## A target work function among films with (11-20) faces that contain nickel

Target: a work function of 4.359 eV, within 0.030 eV, among 9 films with (11-20) faces that contain nickel. Candidates were calculated one by one with PBEsol in VASP 6.6.1. For each candidate, the mean nearest-neighbour distance from earlier calculations is as follows:

\begin{tabular}{lrrr}
\hline
candidate & crystal structure & film & mean nearest-neighbour distance (Å) \\
\hline
Sc2Ni2SnTe(11-20) & R3m & 6.4 Å & 2.54 \\
NiPd(11-20) & R-3m & 8.0 Å & 2.49 \\
Al2NiCuPt(11-20) & P3m1 & 4.1 Å & 2.41 \\
Ni2TeS(11-20) & – & 8 Å, S at the surface & 2.37 \\
FeNi(11-20) & WC type & 4.9 Å & 2.39 \\
CoNiRu(11-20) & P3m1 & 3.8 Å & 2.35 \\
AlNi(11-20) & R-3m & 8.1 Å & 2.43 \\
NiCu(11-20) & WC type & 4.9 Å & 2.38 \\
CoNiPt2Si2(11-20) & R3m & 5.7 Å & 2.29 \\
\hline
\end{tabular}

For films with (11-20) faces that contain nickel, earlier results show that a larger mean nearest-neighbour distance mostly goes with a smaller work function. The choice of candidate follows this. The first candidate is NiCu(11-20), with a work function of 4.592 eV. Above the target, hence a larger mean nearest-neighbour distance: AlNi(11-20), with 2.43 Å, gives 4.354 eV. This is the crystal sought, so the search ends here.